The task is to find, among 11 films that contain nitrogen, a crystal whose ionisation energy is 5.6 eV within 0.1 eV. Each candidate is calculated in turn with PBEsol, using GPAW.

For each candidate the band gap has been calculated before, and the values are listed in the table.

| candidate | crystal structure | film | band gap (eV) |
|---|---|---|---|
| YSc2InN4(100) | I4/mmm | 4.6 Å | 1.209 |
| Al3In2N5(001) | – | 10 Å, In at the surface | 0.369 |
| NaNO2(100) | Imm2 | 5.3 Å | 2.227 |
| ZnSiN2(11-20) | P3m1 | 7.6 Å | 1.125 |
| In2PN(11-20) | R3m | 5.7 Å | 0.420 |
| Al2B3N5(100) | C2 | 12.5 Å | 3.500 |
| BN(110) | zinc blende | 6.4 Å | 2.147 |
| AlBN2(010) | Cm | 6.7 Å | 2.080 |
| AlN(110) | rock salt | 21.5 Å | 1.239 |
| Cd3Ge5Pb2N10(11-20) | – | 8 Å, Pb at the surface | 0.519 |
| BaCSNCl(010) | P2_1/m | 11.4 Å | 3.894 |

Among films that contain nitrogen, a larger band gap has mostly gone with a higher ionisation energy in earlier results, and this guides which candidate to try. The search opens with AlBN2(010), which gives 4.9 eV. To bring the value up, we move to NaNO2(100), whose band gap of 2.227 eV is larger. Its result is 5.3 eV. Too low, so a larger band gap is wanted. We take Al2B3N5(100) (3.500 eV), which yields 5.7 eV. With this result we have found the crystal sought, and the search ends.